# Finding the strain along [001] under uniaxial stress at which Sn5O6 (P2_1/c) has a desired volume per atom

To establish the strain along [001] under uniaxial stress at which the volume per atom of Sn5O6 (P2_1/c) equaled 17.414 Å³ to within 0.006 Å³, a series of PBE+D3(BJ) calculations was run in VASP. Only the settings -2, -1, 0, +1 and +2 % were available for the calculations.

A first calculation was performed at 0 % and yielded 17.463 Å³.

It is known that stretching a crystal usually gives it more volume. As the current value was too high, −1 % was tried next and yielded 17.427 Å³.

The last step went in the right direction but not far enough, so the next run was made further on, at −2 %. It gave 17.412 Å³.

This met the target of 17.414 Å³ within the tolerance, completing the search after three runs.